Find one of 9 crystals of two elements whose Debye temperature is 917.32 K, within 30.00 K. You compute the candidates one after another using rVV10 in Quantum ESPRESSO 7.5. Earlier calculations give the volume per atom for every candidate. We collect these values in the following table.

| candidate | volume per atom (Å³) |
|---|---|
| AlRh (CsCl type) | 13.814 |
| MgO (rock salt) | 9.614 |
| ScN (rock salt) | 11.606 |
| LaIn (CsCl type) | 31.229 |
| CdS (zinc blende) | 26.010 |
| InN (rock salt) | 13.388 |
| BP (zinc blende) | 11.954 |
| MgS (zinc blende) | 22.982 |
| BN (wurtzite) | 6.059 |

The choice follows a trend from earlier results for crystals of two elements. Where the volume per atom is larger, the Debye temperature is mostly lower. You start with AlRh, which gives 464.80 K. The result lies below the target. You move to a smaller volume per atom and pick BN (6.059 Å³), which yields 1877.82 K. A linear estimate from the last two results points to a volume per atom near 11.330 Å³. The closest remaining candidate is ScN (11.606 Å³), which yields 879.12 K. To raise the value, you take MgO, with a smaller volume per atom (9.614 Å³), and obtain 904.50 K. That matches the target of 917.32 K, and the search ends after four runs.